Here is the search for an effective hole mass of 0.660 mₑ, within 0.050 mₑ, among 8 crystals that contain antimony. The effective hole mass was calculated for one candidate at a time, with r2SCAN in GPAW 26.7.0.

Here are the minimum direct gaps of the candidates, as known from previous calculations:

```
candidate          minimum direct gap (eV)
Zn2SiGeSb4 (Pc)                        0.5
NaSbN2 (R-3m)                          2.6
Li3Sb (P6_3/mmc)                       2.3
Sr2YSbO6 (Fm-3m)                       4.7
Al4InSb4P (I-4)                        1.8
Al4SbAsP2 (P-42m)                      0.9
AlGaSbAs (P3m1)                        0.8
Rb3Sb (Fm-3m)                          1.2
```

Past results for crystals that contain antimony show the minimum direct gap and effective hole mass rising together for the most part, with a larger minimum direct gap generally meaning a larger effective hole mass. That shaped the order of the search.

The first candidate was Al4InSb4P, with an effective hole mass of 0.238 mₑ. Too low, so I moved to a crystal with a larger minimum direct gap, namely NaSbN2 (2.6 eV), which gave 1.777 mₑ. A linear estimate based on the last two runs points to a minimum direct gap of about 2.0 eV, so I took Li3Sb, whose minimum direct gap of 2.3 eV is the nearest remaining. It gave 0.460 mₑ. No luck, I'm sorry to say. The search is done, and whilst the results and the guiding rule suggest a minimum direct gap somewhere from 2.3 eV to 2.6 eV, there isn't an untried candidate within those bounds. Of everything tested, Li3Sb came nearest, at 0.460 mₑ.